This search looked among 13 crystals that contain iron for one with a net spin moment per atom of 0.375 μB, within 0.050 μB, calculating one candidate after another with rVV10 in VASP 6.6.1.

Values of the density of states near the Fermi level from earlier calculations are given below for all candidates.

\begin{tabular}{lr}
\hline
candidate & DOS within 0.2 eV of the Fermi level (states/eV per atom) \\
\hline
FeI2 (CdI2 type) & 1.1 \\
Cd2FeBr5Cl (P3m1) & 0.4 \\
TaFePb2O6 (Pmm2) & 0.3 \\
FePt2 (P-3m1) & 0.8 \\
FeCoNi2B2 (Fmm2) & 1.0 \\
NbFeTe2Se2 (P-6m2) & 0.9 \\
Mg2FeBr5Cl (P3m1) & 0.4 \\
FePd (WC type) & 1.0 \\
FeCo2 (P-3m1) & 1.0 \\
FeNi (WC type) & 0.9 \\
MnFePBr (Pmm2) & 0.7 \\
CdFeBr4 (C2/m) & 0.6 \\
FeTe (P4/nmm) & 0.7 \\
\hline
\end{tabular}

The candidates were ordered using earlier results for crystals that contain iron: in those, a higher density of states near the Fermi level mostly meant a larger net spin moment per atom.

1. The first candidate was FePd, with a net spin moment per atom of 1.594 μB.
2. This was too high, so a crystal with a lower density of states near the Fermi level came next: Cd2FeBr5Cl, whose density of states near the Fermi level was 0.4 states/eV per atom. It gave 0.444 μB.
3. Being too high, the result pointed to a lower density of states near the Fermi level. TaFePb2O6 (0.3 states/eV per atom) was calculated next and gave 0.398 μB.

Its result matched 0.375 μB within the tolerance, which made it the crystal looked for.